There are 12 candidates, all of them crystals of three elements. We want one with a formation energy of -0.807 eV/atom, accurate to 0.100 eV/atom. The calculations use SevenNet-l3i5+D3(BJ), run in SevenNet. The table lists the volume per atom of each candidate. These values come from earlier calculations.

| candidate | volume per atom (Å³) |
|---|---|
| WMo3S8 (Pm) | 17.30 |
| Sn3SeS5 (P3m1) | 23.17 |
| BaPbO3 (I4/mcm) | 16.13 |
| Ga3InTe4 (P3m1) | 30.99 |
| ReTeS (F-43m) | 20.84 |
| Cs3Rb5O4 (Cm) | 32.92 |
| Cd2AsCl (R3m) | 29.06 |
| Al2SeS (P-6m2) | 22.75 |
| Sn3PbO4 (I4mm) | 18.24 |
| ScInF6 (P-3m1) | 12.74 |
| GaB2Sb3 (Cc) | 20.94 |
| ZrHf3O8 (Pmm2) | 11.15 |

Earlier results for crystals of three elements show a trend. Those with a larger volume per atom mostly have a higher formation energy. We use this to guide the choice.

1. Step 1: calculate Ga3InTe4. The result is -0.291 eV/atom.
2. That value is too high. A smaller volume per atom should help, so we try Sn3SeS5 (23.17 Å³). The result is -0.506 eV/atom.
3. We draw a straight line through the last two results. It reaches the target near a volume per atom of 12.22 Å³. The closest candidate left is ScInF6 (12.74 Å³), which gives -3.201 eV/atom.
4. A straight line through the last two results puts the target at a volume per atom of about 22.01 Å³. Of the remaining crystals, Al2SeS comes nearest, with 22.75 Å³. It gives -0.784 eV/atom.

That is close enough to -0.807 eV/atom. This crystal is our answer.